This study searches 8 crystals of space group P4/mmm that contain chlorine for an effective electron mass of 0.40 mₑ within 0.01 mₑ. Each candidate is evaluated in turn with PBE as implemented in CP2K. For each candidate, the minimum direct gap is already available from earlier calculations and is reported below.

```
candidate   minimum direct gap (eV)
Rb2LiBiCl6                    1.550
Na5ICl4                       2.840
Tl2ICl                        1.921
Cs2SnPbCl6                    1.451
In2ICl                        1.028
K2SnPbCl6                     1.381
Y3ClO4                        2.174
Rb2NaBiCl6                    1.631
```

Previous results for crystals of space group P4/mmm that contain chlorine reveal a positive correlation: those with a larger minimum direct gap mostly exhibit a larger effective electron mass. This informs the order of evaluation. The search starts with Y3ClO4, yielding 0.52 mₑ. As this exceeds the target, a crystal with a smaller minimum direct gap is chosen next: Rb2LiBiCl6, with 1.550 eV, which gives 0.23 mₑ. A linear estimate based on the two latest results gives a minimum direct gap of about 1.916 eV. The closest remaining crystal, Tl2ICl (1.921 eV), yields 0.40 mₑ. This crystal thus satisfies the target, and the search ends after three runs in total.